Finding the share of H replaced by O that gives ZrH2 (fluorite) its desired mean nearest-neighbour distance

At which share of H replaced by O does the mean nearest-neighbour distance of ZrH2 (fluorite) reach 2.1542 Å, within 0.0070 Å? Calculations with MACE-MPA-0 in MACE are used to answer this question. Within this study, a crystal can be computed at 0, 12.5, 50, 75 and 100 % only.

At 75 %, the starting point, the calculation returns 2.2073 Å. Too high, then, though one run cannot tell which way to adjust. A second run at 12.5 % produces 2.1058 Å. A straight line through the previous two results meets the target at approximately 42 %. Running at the nearest available setting, 50 %, gives 2.1587 Å. The search is complete after three runs: at 50 % the value is 2.1587 Å, within the tolerance.